**Among crystals that contain oxygen, one crystal with the wanted density**

Which of 10 crystals that contain oxygen has a density of 7.68 g/cm³, within 0.10 g/cm³? The density is calculated with PBE+U in GPAW, one candidate at a time.

For all candidates the mean atomic mass is known in advance, as listed here.

```
candidate,structure,mean atomic mass (u)
CoO,rock salt,37.47
CuWO3,cubic perovskite,59.08
CoAgO2,R-3m,49.70
MoTeO6,P4mm,39.94
AlGaCu2O4,P2/m,35.97
K3Cr2AgO8,P-3m1,32.65
CdO,wurtzite,64.20
AlAuO2,R-3m,63.99
AlCuO2,R-3m,30.63
AlAgO2,R-3m,41.71
```

Within crystals that contain oxygen, earlier data show that crystals with a higher mean atomic mass mostly also have a higher density. This is used to direct the search.

For the first candidate, AlCuO2, the density is found to be 4.89 g/cm³. This is too low, so a crystal with a higher mean atomic mass is taken next: CoAgO2, whose mean atomic mass is 49.70 u. It gives 7.65 g/cm³. This lies within the tolerance of the target, and the crystal is the one looked for. The search ends after two runs.